The task is to find, among 12 crystals of space group I4mm that contain oxygen, one whose effective hole mass is 0.602 mₑ to within 0.070 mₑ. Each candidate is calculated in turn with PBEsol in the unnamed code. The table below lists the band gap of each candidate, taken from earlier calculations.

\begin{tabular}{lr}
\hline
candidate & band gap (eV) \\
\hline
BaSr3Sb2O & 0.687 \\
Y2Bi3SbBr2O8 & 0.960 \\
ZrHfTi2Pb4O12 & 1.689 \\
BaCa3Sb2O & 0.656 \\
Ac4Br3ClO4 & 4.028 \\
BaSrCa2Sb2O & 0.531 \\
KNa2LiO2 & 1.710 \\
ZrTiGe2O6 & 1.499 \\
KNa2AgO2 & 1.794 \\
HfTiPb2O6 & 2.245 \\
BaTi2PbO6 & 1.931 \\
Na2TlAgO2 & 0.694 \\
\hline
\end{tabular}

Among crystals of space group I4mm that contain oxygen, a larger band gap has mostly gone with a larger effective hole mass in earlier results. This tells us where to look first.

We start with BaCa3Sb2O. Its effective hole mass is 0.208 mₑ.

That is too low, so we turn to a crystal with a larger band gap: ZrTiGe2O6, with 1.499 eV. It gives 0.642 mₑ.

This crystal meets the target of 0.602 mₑ within the tolerance, so it is the one we were looking for. The search took two runs.